This memo tracks a search: for Cs2TiCl6 (Fm-3m), what pressure brings the band gap to 2.25 eV within 0.01 eV? Each run uses PBE in FLEUR MaX-R8.1. We did not relax the structures in this step. That had already been done with r2SCAN. Keep in mind that the calculations can only be done at 0, 2, 4 and 6 GPa.

Our first run is at 6 GPa. It comes out at 2.15 eV. Too low at the very first setting, which was already at the edge of the range. So the search can only continue on one side, and 4 GPa is the next stop. It returns 2.17 eV. The step helped but did not reach the target, so the next run goes further, to 2 GPa. It comes out at 2.20 eV. The straight line through the two most recent runs hits the target around −1.3 GPa. At 0 GPa, the nearest available setting, we get 2.25 eV. That is inside the tolerance, so the search stops here after four runs.